The task is to find the biaxial strain in the (001) plane at which the minimum direct gap of Zr3HfO8 (P-4m2) reaches 3.86 eV, within 0.01 eV. We answer this with PBEsol calculations in VASP. The available settings are 0, +0.5, +1 and +1.5 %. Calculations at any other setting cannot be requested.

Our first setting is 0 %. The result is 4.09 eV. With the first result too high and the first setting already at the edge of the range, there is only one direction left to search. Running +0.5 % next gives 4.06 eV.

We moved in the right direction but are not there yet. Going further, to +1.5 %, gives 3.86 eV. This meets the target within the tolerance, and the search is complete after three runs.